**Finding the biaxial strain in the (10-10) plane that gives Ba4PdO6 (R-3c) the wanted density**

I looked for the biaxial strain in the (10-10) plane at which Ba4PdO6 (R-3c) has a density of 6.330 g/cm³, allowing 0.009 g/cm³ either way, using PBE in VASP. As it stands, we can compute results at 0, +0.8, +1.6 and +2.4 % and at no other settings.

The first run, at 0 %, gave 6.386 g/cm³. With the result too high, I relied on the fact that stretching a crystal usually lowers its density. That points towards +0.8 %, which gave 6.326 g/cm³. With this result the target is met within the tolerance, after two runs.